This search aimed to find, among 14 crystals that contain chromium, one whose density came within 0.40 g/cm³ of 7.84 g/cm³. Each candidate was calculated in turn with r2SCAN using the unnamed code. The mean atomic mass of each candidate was already known and is listed in the following table.

| candidate | structure | mean atomic mass (u) |
|---|---|---|
| CrAg2O4 | Cmcm | 47.39 |
| Cr2GeO4F2 | Pnma | 30.96 |
| CrP | Pnma | 41.48 |
| CrPdPt2 | P4/mmm | 137.14 |
| TaCrAlC | P6_3mc | 67.98 |
| TiCrMo2N4 | P2/m | 43.47 |
| Ta2CrWN2 | P4mm | 104.29 |
| LiCrO2 | C2/m | 22.73 |
| Cr2Pd3Pt3 | Fmmm | 126.06 |
| CrAg2O2 | P-3m1 | 59.95 |
| CrMo3N4 | P-6m2 | 49.48 |
| CrW3C2N2 | Fmm2 | 81.94 |
| Cr2CdS4 | spinel | 49.23 |
| TiCrSiC3 | P3m1 | 27.33 |

The choice was guided by earlier results for crystals that contain chromium, in which a higher mean atomic mass mostly went with a higher density. For the first candidate, CrMo3N4, the calculation gave a density of 8.65 g/cm³. This was too high, so a crystal with a lower mean atomic mass was tried next: TiCrMo2N4, with a mean atomic mass of 43.47 u. It gave 7.51 g/cm³. This crystal met the target within the tolerance, which concluded the search after two runs.